Selecting from films with (010) faces that contain tungsten by surface energy

The question is which of 14 films with (010) faces that contain tungsten has a surface energy of 2.87 J/m². A tolerance of 0.08 J/m² is allowed. Each candidate is calculated one at a time with r2SCAN in VASP. Earlier calculations give the mean nearest-neighbour distance of each candidate. The table lists these values.

```
candidate        crystal structure    film  mean nearest-neighbour distance (Å)
WMo(010)                      Cmme   4.5 Å                               2.5859
NbWMo(010)                    Fmm2   4.5 Å                               2.6056
VWSi4(010)                    Cmmm   3.9 Å                               2.4581
RuWO4(010)                    Cmmm  10.3 Å                               1.9435
TaWMo(010)                    Amm2   9.0 Å                               2.7151
ZnWO4(010)                    P2/c  11.4 Å                               1.8654
TaWMo3(010)                     Cm   4.5 Å                               2.5631
HfWO4(010)                    Cmmm   3.5 Å                               1.9885
TaWSi(010)                    Ima2  12.0 Å                               2.5415
W2Si3Ge(010)                  Amm2   4.6 Å                               2.5361
NbAl6W(010)                   C2/m   3.9 Å                               2.6039
W2MoSi4Ge2(010)               C2/m   9.1 Å                               2.5449
ZrWSi2(010)                 Pmc2_1  14.9 Å                               2.4874
NbW(010)                      Cmmm  11.3 Å                               2.7511
```

For films with (010) faces that contain tungsten, mean nearest-neighbour distances and surface energies mostly rise together in earlier results. So a larger mean nearest-neighbour distance points to a higher surface energy. The choice follows this rule.

1. The first calculation is for HfWO4(010). It yields 1.30 J/m².
2. The value is too low. We choose W2Si3Ge(010), whose mean nearest-neighbour distance is larger, at 2.5361 Å. It returns 2.16 J/m².
3. This is too low. So a crystal with a larger mean nearest-neighbour distance comes next. That is NbW(010), with a mean nearest-neighbour distance of 2.7511 Å. It gives 2.82 J/m².

That is the crystal we wanted. The search took three runs.